Finding the biaxial strain in the (001) plane that gives MgZnSe2 (P-4m2) a wanted mean nearest-neighbour distance

We want the mean nearest-neighbour distance of MgZnSe2 (P-4m2) to be 2.4671 Å, within 0.0007 Å, and vary the biaxial strain in the (001) plane to get there. The calculations use LDA in VASP. Possible runs are restricted to the settings 0, +0.75, +1.5 and +2.25 %.

Starting at 0 %, the value comes out as 2.4574 Å.
Current value: too low. Because stretching a crystal usually moves its atoms apart, the search moves toward +1.5 %. Result: 2.4670 Å.
This is within the tolerance, so the search stops here.